## NbP (I4_1md): choice of biaxial strain in the (001) plane for a target density

For NbP (I4_1md), the biaxial strain in the (001) plane is varied until the density comes within 0.01 g/cm³ of 6.46 g/cm³. All runs use PBEsol in Quantum ESPRESSO. Only 0, +0.75, +1.5 and +2.25 % can be used as settings.

Starting at 0 % gives a value of 6.62 g/cm³. The last result was too high. The choice of the next setting follows from the fact that stretching a crystal usually lowers its density. That setting is +1.5 %. It yields 6.51 g/cm³.

A linear estimate from the last two runs puts the target near +2.18 %. The run is made at +2.25 %, the closest available setting. The result is 6.46 g/cm³. That is within the allowed distance from 6.46 g/cm³. The search is complete.

The complete set of runs is tabulated here in sequence.

| strain (%) | density (g/cm³) |
|---|---|
| 0 | 6.62 |
| 1.5 | 6.51 |
| 2.25 | 6.46 |